### How share of O replaced by N controls the gap between filled and empty levels of SiO2 (C2)

At what share of O replaced by N does the gap between filled and empty levels of SiO2 (C2) reach 5.92 eV, within 0.30 eV? Calculations with PBE in GPAW 26.7.0 answer this. Before these calculations, the crystal structures had been relaxed with another method, r2SCAN. We may pick from 0, 4.17, 6.25 and 12.5 %. No other setting can be run.

We start at 4.17 %. The result is 0.75 eV. Below target. To learn which way to move, a second run is made at 12.5 %. It gives 0.60 eV. This step made things worse. A run on the other side, at 0 %, gives 5.79 eV. Close enough. The target of 5.92 eV is reached, and the search ends after three runs.